# Among crystals that contain sodium, one with the right formation energy

The search covers 12 crystals that contain sodium, looking for one with a formation energy of −1.235 eV/atom, within 0.100 eV/atom. Each candidate is calculated separately with MACE-MPA-0 in MACE. From earlier calculations, the volume per atom of each candidate is already known:

```
candidate        structure  volume per atom (Å³)
NaTaGeO5              C2/c                13.502
NaBiTe2           I4_1/amd                33.099
NaPb3           Cu3Au type                29.828
NaNbS2            P6_3/mmc                18.335
Na2TaNbO6            Fm-3m                12.753
Na2CdSi              F-43m                20.724
Na2CdSiO4           C222_1                14.799
NaPt2S3               R-3m                20.951
NaTa2AgO6               R3                12.385
Na3LiCl4             P-43m                28.353
KNa3Br2O              Immm                25.703
Na2Li2Ta3NbO12          R3                11.767
```

Within crystals that contain sodium, earlier results link a larger volume per atom to a higher formation energy in most cases. That link steers the choice.

Calculated first, NaTaGeO5 yields a formation energy of −2.466 eV/atom. Since the result is too low, the search turns to NaPt2S3, whose volume per atom is larger at 20.951 Å³. Its result is −0.615 eV/atom. The last two results, taken along a straight line, suggest a volume per atom of about 18.456 Å³. Among the remaining candidates, NaNbS2 with 18.335 Å³ lies closest. Its result is −1.241 eV/atom. The value lies within the tolerance, which makes this crystal the answer to the search.